**Selection from crystals of four elements by minimum direct gap**

The aim is to find, among 9 crystals of four elements, one with a minimum direct gap of 5.69 eV, within 0.10 eV. Candidates are calculated one by one with r2SCAN0 in VASP. Structure relaxation was done separately, with HSE06, before these calculations.

Known values of mean atomic mass for the candidates:

| candidate | mean atomic mass (u) |
|---|---|
| BaSnPbO4 (Cmc2_1) | 75 |
| AlGaCu2Se4 (I-4) | 67 |
| LuAl2BiO6 (P4/mmm) | 53 |
| Al4HgAs4Se (R3m) | 69 |
| Ba2HfTiO6 (P4mm) | 60 |
| LaLuAl2O6 (P4/mmm) | 46 |
| Zn3Hg2Se4S (R3m) | 95 |
| CdCu2SiTe4 (Ama2) | 97 |
| Cu2ZnSnS4 (I-4) | 55 |

Trend from earlier results, limited to crystals of four elements: higher mean atomic mass, mostly smaller minimum direct gap. Candidates are picked accordingly.

The search starts with BaSnPbO4, which gives 5.41 eV. The value is below the target, so Al4HgAs4Se comes next. Its mean atomic mass, 69 u, is lower, and its result is 2.81 eV. Against expectation, Al4HgAs4Se moved the result away from the target. The mean atomic mass is a rough guide only. Since the value is below the target, a candidate with a lower mean atomic mass follows: LaLuAl2O6, at 46 u. Result: 6.05 eV. Joining the last two results by a straight line, the target corresponds to a mean atomic mass near 49 u. Next is LuAl2BiO6, at 53 u, giving 5.70 eV. The target value 5.69 eV is met by this crystal, and the search stops.